The strain along [001] under uniaxial stress at which the mean nearest-neighbour distance of Sr2ZrTiO6 (Fm-3m) reaches 2.1252 Å, within 0.0010 Å, is sought here by calculations with rigid-ion Morse in LAMMPS 22 Jul 2025. The settings considered here are restricted to -3, -2, -1 and 0 %.

The search is begun at 0 %, where 2.1472 Å is found.
It is known that stretching a crystal usually moves its atoms apart. With the current value too high, the calculation was therefore repeated at −1 %, which yielded 2.1393 Å.
From a straight line through the two most recent results, the target is expected at about −2.8 %. The run is made at −3 %, the nearest available setting, and gives 2.1246 Å.
The result is therefore sufficiently close to the target of 2.1252 Å, and no further runs were needed.

The calculations are summarised below in the order of their execution.

| strain (%) | mean nearest-neighbour distance (Å) |
|---|---|
| 0 | 2.1472 |
| −1 | 2.1393 |
| −3 | 2.1246 |